The task is to find which of 12 crystals of space group Pmm2 that contain sulfur comes to a transverse speed of sound of 1.69 km/s, allowing 0.08 km/s. The candidates are calculated with PBEsol in GPAW, one at a time. For each candidate, the volume per atom has been calculated before, and the values are given in the table below.

```json
[
  {"candidate": "MgGeCS", "volume per atom (Å³)": 16.74},
  {"candidate": "Mg3CdTe2SeS", "volume per atom (Å³)": 28.76},
  {"candidate": "YAgSO", "volume per atom (Å³)": 17.85},
  {"candidate": "NaYSO", "volume per atom (Å³)": 22.32},
  {"candidate": "Hg4Te3S", "volume per atom (Å³)": 32.11},
  {"candidate": "Cd4TeS3", "volume per atom (Å³)": 26.66},
  {"candidate": "Cd3HgSe2S2", "volume per atom (Å³)": 26.51},
  {"candidate": "Cd4TeSeS2", "volume per atom (Å³)": 27.56},
  {"candidate": "InCuSeS", "volume per atom (Å³)": 22.41},
  {"candidate": "SnPbSeS", "volume per atom (Å³)": 26.41},
  {"candidate": "ZnGeCS", "volume per atom (Å³)": 15.46},
  {"candidate": "CdGeCS", "volume per atom (Å³)": 17.59}
]
```

Earlier results for crystals of space group Pmm2 that contain sulfur show that those with a larger volume per atom mostly have a lower value of the transverse speed of sound. This was used to guide the choice of candidates.

The first candidate is Cd4TeS3, and its transverse speed of sound comes out as 1.78 km/s. Since the result is above the target, a crystal with a larger volume per atom is chosen next. This is Cd4TeSeS2, whose volume per atom is 27.56 Å³, and it gives 1.72 km/s. This result is close enough to the target of 1.69 km/s, so the search ends with this crystal after two runs.